This search targets a volume per atom of 13.410 Å³, within 0.010 Å³, for HfTiPb2O6 (Fm-3m). The variable is the strain along [110] under uniaxial stress, and SevenNet-0 calculations in SevenNet supply each value. Only the settings -2.4, -1.2, 0, +1.2 and +2.4 % enter the calculations, so the answer must come from among them.

A first run at +2.4 % returns 13.544 Å³. The search now has a value that is too high. Because stretching a crystal usually gives it more volume, it turns to 0 %, and this run produces 13.405 Å³. The value now falls within the tolerance, which ends the search after two runs.